Objective: the strain along [11-20] under uniaxial stress at which AlGaPN (P3m1) has a uniaxial stress of -3.630 GPa, to within 0.300 GPa. Method: PET-OMat-S as implemented in UPET 0.3.1. Calculations are available only at the following settings: -2.4, -1.2, +1.2 and +2.4 %.

Starting at +2.4 %, the calculation returns 2.760 GPa. It is known that more stretching needs more tensile stress. As the value so far is too high, the search moves to -1.2 %, which gives -1.738 GPa. Taking the last two results as linear gives about -2.7 % for the target. The nearest available setting is -2.4 %, with -3.435 GPa. Result: -2.4 %, giving -3.435 GPa (target -3.630 GPa). Total: three runs.